The aim of this search is to find which of 12 crystals of space group P1 has a formation energy of −3.0265 eV/atom, within 0.1000 eV/atom. The formation energy is calculated with r2SCAN in the unnamed plane-wave code for one candidate at a time.

Earlier calculations provide the mean nearest-neighbour distance of each candidate, and the table below summarises them.

```
candidate       mean nearest-neighbour distance (Å)
Mg4Se3S5                                      2.329
Ti5V3O16                                      1.835
Hf3Si4GeO16                                   1.692
PtSn3P2                                       2.522
SiGe2SnO8                                     1.721
AlGaIn2AsP3                                   2.427
ZnCd4HgSe5S                                   2.546
AlGa10InAs2P10                                2.321
Zr4Se3S5                                      2.586
Y2Ga9InN12                                    1.964
Nb2PtIrW2Mo2                                  2.571
TaNb5O15                                      1.918
```

Earlier results for crystals of space group P1 indicate that a larger mean nearest-neighbour distance mostly goes together with a higher formation energy. The choice of candidates was based on this.

1. For TaNb5O15, the first candidate, the formation energy is −2.8709 eV/atom.
2. The value exceeds the target, and the search therefore moves to a smaller mean nearest-neighbour distance. For Ti5V3O16, with a mean nearest-neighbour distance of 1.835 Å, the result is −3.0508 eV/atom.

This meets the target: Ti5V3O16 has a value of −3.0508 eV/atom, close enough to −3.0265 eV/atom, found after two runs.